Calculations with PBEsol in VASP are used to find the biaxial strain in the (0001) plane at which the density of YNi4B (P6/mmm) is 7.68 g/cm³, within 0.01 g/cm³. Calculations can be carried out only at -0.5, 0, +0.5 and +1 %.

A first calculation at 0 % gives 7.73 g/cm³. The current value is too high. It is known that stretching a crystal usually lowers its density. The search therefore moves to +1 %, which yields 7.63 g/cm³. A linear estimate from the last two runs gives about +0.50 %. Since +0.5 % is the nearest available setting, it is used next, yielding 7.68 g/cm³. The result is within the tolerance, so the search is complete after three runs.